Goal: the pressure that brings the volume per atom of CuAg5As2S8 (C2) to 21.412 Å³, within 0.030 Å³. Each run is a calculation with r2SCAN in VASP 6.6.1. The calculations can be set up at 0, 0.5, 1, 1.5 and 2 GPa, and at no other settings.

The first run, at 0.5 GPa, gives 21.574 Å³. So far the result is too high. It is known that pressure lowers the volume per atom. That points to 1.5 GPa as the next setting, and it gives 21.244 Å³. A linear estimate from the last two points puts the target near 0.99 GPa. I run at 1 GPa, the closest setting, and get 21.407 Å³. This meets the target of 21.412 Å³ within the tolerance, which ends the search.